We search for the strain along [001] under uniaxial stress at which the mean nearest-neighbour distance of GaAlAs2 (P-4m2) reaches 2.451 Å within 0.001 Å, using PBE+D3(BJ) calculations in CP2K 2026.2. The available settings are limited to -3.6, -2.4, -1.2 and 0 %.

The search begins at 0 %, which gives 2.461 Å. We know that stretching a crystal usually moves its atoms apart. As the present value is too high, the search continues with −2.4 % and obtains 2.454 Å.

A straight line through the last two runs reaches the target at about −3.4 %. The nearest available setting is −3.6 %, which gives 2.451 Å. The result meets the target of 2.451 Å within the tolerance, so the search stops after three runs.